Si6GeC5 (P31m): setting the maximum zone-centre phonon frequency without LO shift by shear strain between [1-100] and [0001]

We look for the shear strain between [1-100] and [0001] that brings the maximum zone-centre phonon frequency without LO shift of Si6GeC5 (P31m) to 829.4 cm⁻¹ (tolerance 0.5 cm⁻¹), calculating with HSE06 in the unnamed plane-wave code. Only the settings 0, +1.5, +3 and +4.5 % are available for runs.

A first run at 0 % yields 828.2 cm⁻¹. +1.5 % is tried next and gives 830.8 cm⁻¹. It was the only direction left, because the first run used an extreme setting and its value was too low. No setting reaches the target. 0 % and +1.5 % are neighbouring settings whose results bracket 829.4 cm⁻¹, but neither lies within the tolerance. The closer one is 0 %, with 828.2 cm⁻¹. A straight line between the two results reaches the target at about +0.7 %.